Which thickness of a film with (010) faces brings the mean nearest-neighbour distance of CaSn (Cmcm) to 3.137 Å, within 0.002 Å? MACE-MPA-0 calculations in MACE 0.3.16 are made at several settings to find out. Runs are available only at 5.7, 11.5, 17.2 and 22.9 Å.

A first calculation at 11.5 Å yields 3.147 Å. Too high, but the direction is not yet known, so the next run is at 17.2 Å. It gives 3.136 Å. This meets the target of 3.137 Å within the tolerance, and the search stops after two runs.